Which of 9 crystals that contain copper reaches an elastic constant C11 of 82.1 GPa within 7.0 GPa? I address this with PBEsol calculations in VASP 6.6.1, one candidate after another.

From earlier calculations, I have the following values of volume per atom for the candidates.

\begin{tabular}{lrr}
\hline
candidate & structure & volume per atom (Å³) \\
\hline
Cu2HgSiS4 & I-42m & 18.817 \\
Li4CuAuSb2 & R3m & 16.246 \\
ScCuS2 & R-3m & 21.134 \\
Li2CuPb & F-43m & 16.036 \\
Cu2Pt3 & P-3m1 & 14.646 \\
CuWO3 & cubic perovskite & 11.525 \\
InCuAu2 & I4/mmm & 16.581 \\
NiCu7 & Fm-3m & 11.193 \\
AlCu2Ag & Heusler & 13.494 \\
\hline
\end{tabular}

I guide the selection by a trend seen in earlier results for crystals that contain copper: a larger volume per atom mostly comes with a lower elastic constant C11. The first candidate is Cu2Pt3, for which I obtain 251.6 GPa. Too high. A crystal with a larger volume per atom comes next, namely Cu2HgSiS4 at 18.817 Å³, which gives 112.3 GPa. The value lies above the target, so I select ScCuS2, with a larger volume per atom of 21.134 Å³. I find 84.6 GPa. This crystal is the one sought, as its value is close enough to 82.1 GPa to meet the tolerance.